The task was to determine at which biaxial strain in the (111) plane Ba2CaOsO6 (Fm-3m) has a volume per atom of 15.565 Å³ to within 0.020 Å³. I answered it with revPBE runs in SIESTA. The available settings are limited to 0, +0.75, +1.5 and +2.25 %, and I have no runs at any other value.

I started at 0 % and obtained 15.413 Å³. The value so far is too low. Since stretching a crystal usually gives it more volume, I moved to +1.5 %, which gave 15.698 Å³.

A straight line through the last two runs reaches the target at about +0.80 %. The nearest available setting is +0.75 %, which gave 15.553 Å³. The result lies within the tolerance of the target, so no further runs are needed.

All of the runs above are summarized in the following table, in chronological order.

```
strain (%)	volume per atom (Å³)
0	15.413
1.5	15.698
0.75	15.553
```